We want to find the biaxial strain in its plane at which HfSnSe2S2 (single layer) has a mean nearest-neighbour distance of 2.566 Å, give or take 0.001 Å. The runs use LDA in SIESTA. The settings available for a run are -1.5, 0, +1.5 and +3 %, and nothing in between.

Our first setting is 0 %, which gives 2.557 Å.

The result so far is too low. Since stretching a crystal usually moves its atoms apart, the next run moves to +1.5 %, which gives 2.565 Å.

The result falls within the tolerance, which completes the search.